Among 10 crystals that contain nitrogen, a crystal with a maximum zone-centre phonon frequency without LO shift of 998.5 cm⁻¹ ± 20.0 cm⁻¹ is sought. Candidates are calculated one after another using the unnamed plane-wave code at the PBE+D3(BJ) level.

For each candidate, the bulk modulus has been obtained in earlier calculations. These values are listed here.

```
candidate    structure  bulk modulus (GPa)
BiSbN2F2          C2/c               66.58
Ti4BrN4Cl3        Fmm2               46.19
ZrTiTe2N           R3m               63.45
Ti2BrN2Cl         Pmm2               46.58
InBAsN           P-6m2               65.34
AlBAsN           P-6m2               79.03
GaBAsN           P-6m2               73.12
B4PN3            P-6m2              105.58
Zn2NCl             R3m               49.02
Al4B4As3PN4      P-6m2               80.11
```

Among crystals that contain nitrogen, a higher bulk modulus has mostly been found together with a higher maximum zone-centre phonon frequency without LO shift in earlier results, and the search is guided accordingly.

A first calculation for AlBAsN gave a maximum zone-centre phonon frequency without LO shift of 952.6 cm⁻¹. Being below the target, the result points to a higher bulk modulus. For Al4B4As3PN4 (bulk modulus 80.11 GPa), the calculation gave 1003.4 cm⁻¹. The value falls within the tolerance, so the search was stopped at this crystal.